This search seeks the strain along [1-100] under uniaxial stress at which the density of AlGa2In2As5 (R3m) equals 4.97 g/cm³ within 0.01 g/cm³, computed with PBE in VASP 6.6.1. Calculations are available only at -2, -1, 0, +1 and +2 %.

Starting at -1 % gives 4.94 g/cm³. The current value is too low, and stretching a crystal usually lowers its density. The search therefore moves to -2 %, with 4.97 g/cm³. With this result within tolerance, the search for 4.97 g/cm³ ends.